### Picking a crystal by longitudinal speed of sound from crystals of space group Pmm2

Aim: find which of 8 crystals of space group Pmm2 reaches a longitudinal speed of sound of 5.7 km/s, give or take 0.1 km/s. Method MACE-MPA-0, program MACE 0.3.16, one crystal at a time. The mean atomic mass of each candidate, known before the search:

| candidate | mean atomic mass (u) |
|---|---|
| ScTaAlGa | 80.65 |
| FeCo2Ni4Ag | 64.54 |
| NiPdSiGe | 66.46 |
| ZrHf2VO8 | 52.26 |
| Al2In2SbAs2P | 73.27 |
| NaLaTi2O6 | 35.36 |
| Ca2ScNbO6 | 31.40 |
| Co2AgIr | 104.49 |

Among crystals of space group Pmm2, a higher mean atomic mass has mostly gone with a lower longitudinal speed of sound in earlier results, so I let the mean atomic mass guide my choice.

I start with NaLaTi2O6: 7.0 km/s. The result is too high. Next is Al2In2SbAs2P, with a mean atomic mass of 73.27 u, which is higher. It gives 4.7 km/s. The linear estimate from the last two results is a mean atomic mass of roughly 56.79 u. The closest remaining candidate is ZrHf2VO8, at 52.26 u. Result: 5.8 km/s. This is the crystal I was looking for, and the search ends after three runs.